This search asks which share of Te replaced by Se gives AgInTe2 (I-42d) a lattice parameter a of 6.22 Å, within 0.02 Å. The calculations are done with HSE06 in VASP. Runs can be done at 0, 25, 50, 75 and 100 %, but not at any setting in between or beyond.

We start at 25 % and get 6.44 Å. Since the result is too high and the direction is not yet known, we make a second run at 75 %. The result is 6.26 Å. Still short of the target in the same direction, we continue to 100 %, which gives 6.16 Å. No setting hits the target. The target of 6.22 Å lies between the results for 75 % and 100 %, which are neighbouring settings, but neither is close enough. The nearest is 75 % with 6.26 Å. A straight line between the two results reaches the target at about 85 %.